For 12 crystals that contain scandium, PBEsol calculations in VASP 6.6.1 determine the band gap one crystal at a time until one matches 3.06 eV within 0.10 eV.

Earlier calculations supply these values of the mean nearest-neighbour distance for the candidates:

| candidate | structure | mean nearest-neighbour distance (Å) |
|---|---|---|
| Sc4GaN5 | R3m | 2.05 |
| Sc2GeSnO7 | Cm | 1.88 |
| ScAl3N4 | Amm2 | 1.90 |
| ScZn2Al3O8 | R-3m | 1.94 |
| ScGa3O6 | P-3m1 | 1.96 |
| ScNbO4 | P2/c | 1.94 |
| NaScHf2O6 | I-42m | 2.13 |
| LaScIn2O6 | P-3m1 | 2.15 |
| ScZr3Hf4Si4Ge4 | Cm | 2.61 |
| La2ScTl9 | P-3m1 | 3.26 |
| YScN2 | Cm | 2.29 |
| ScTa2AlO8 | P2 | 1.93 |

For crystals that contain scandium, earlier results link a larger mean nearest-neighbour distance to a smaller band gap in most cases, and the choice of the next candidate follows this trend.

The first candidate is Sc2GeSnO7, with a band gap of 3.51 eV.

That is too high, so the next candidate has a larger mean nearest-neighbour distance: ScGa3O6, at 1.96 Å. It gives 2.38 eV.

Since the value is too low, we move to a smaller mean nearest-neighbour distance and calculate ScAl3N4 (1.90 Å), which yields 3.00 eV.

That matches the target of 3.06 eV within the tolerance, and the search ends after three runs.